Goal of this search: a mean nearest-neighbour distance of 1.950 Å for ScAl2N3 (P3m1), with a tolerance of 0.001 Å. The setting varied is strain along [0001] under uniaxial stress. Calculations use PBEsol in VASP. Only a limited set of settings is available. It consists of 0, +1, +2 and +3 %.

At 0 %, the first run gives 1.925 Å.
Our value is too low. Because stretching a crystal usually moves its atoms apart, the search moves toward +2 %. That run gives 1.941 Å.
The linear estimate from the last two runs is +3.1 %. Nearest to that is +3 %, which gives 1.950 Å.
It meets the tolerance. In total the search took three runs.